The target is a formation energy of -0.8269 eV/atom, with a tolerance of 0.0400 eV/atom, among 12 crystals of space group Cm that contain nitrogen. Each candidate is calculated separately with PBE+D3(BJ) in CP2K. Earlier calculations already provide the volume per atom of all candidates:

| candidate | volume per atom (Å³) |
|---|---|
| Al4Ga4P7N | 19.01 |
| Al4B4P7N | 14.44 |
| Al2Ga3InN6 | 11.89 |
| Al4GaInN6 | 11.45 |
| Al4In4P7N | 21.50 |
| Al3Ga2InN6 | 11.67 |
| InB5PN5 | 12.57 |
| Al3In2As4N | 22.11 |
| GaB3Sb2N2 | 15.04 |
| Ga2In4As3N3 | 19.85 |
| Al5InN6 | 11.24 |
| GaB3P2N2 | 12.01 |

The choice follows a trend seen in earlier results for crystals of space group Cm that contain nitrogen: those with a larger volume per atom mostly have a higher formation energy as well.

The first candidate is GaB3Sb2N2, with a formation energy of 0.0404 eV/atom.

The result is above the target, so I moved to a crystal with a smaller volume per atom, namely Al5InN6 at 11.24 Å³. It gives -1.2192 eV/atom.

A straight line through the last two results puts the target at a volume per atom of about 12.42 Å³. Of the remaining candidates, InB5PN5 comes closest with 12.57 Å³, and it gives -0.8405 eV/atom.

That result is within the tolerance of the target, so this is the crystal the search was after.